Candidates from a set of 10 crystals that contain gallium are calculated in turn, with HSE06 in VASP 6.6.1, until one has a minimum direct gap within 0.1 eV of 1.6 eV. Relaxation of the structures was done separately, with r2SCAN, before the present calculations. The mean atomic mass of each candidate is already known and is listed below.

| candidate | mean atomic mass (u) |
|---|---|
| ScV2GaO8 (P-1) | 29 |
| Ga2CuSbS2 (I-4m2) | 65 |
| AlGaInSb3 (Imm2) | 96 |
| Al3Ga2Sb4P (R3m) | 74 |
| GaAlAs2 (Pmn2_1) | 62 |
| Ga2GeS (I-42d) | 61 |
| Ga3In2N5 (R3m) | 51 |
| Al2GaInSb4 (P3m1) | 91 |
| Sc2AlGaN4 (P3m1) | 30 |
| Al5GaAs3P3 (P3m1) | 44 |

Among crystals that contain gallium, a higher mean atomic mass has mostly gone with a smaller minimum direct gap in earlier results. The choice of candidates follows this.

1. Al2GaInSb4 is calculated first and gives a minimum direct gap of 0.6 eV.
2. To raise the value, a candidate with a lower mean atomic mass is taken: Al3Ga2Sb4P, at 74 u. The result is 0.7 eV.
3. Since the value is too low, the search moves to a lower mean atomic mass. Ga2GeS, with 61 u, gives 1.6 eV.

The target was 1.6 eV. This crystal meets it within the tolerance, so the search stops here.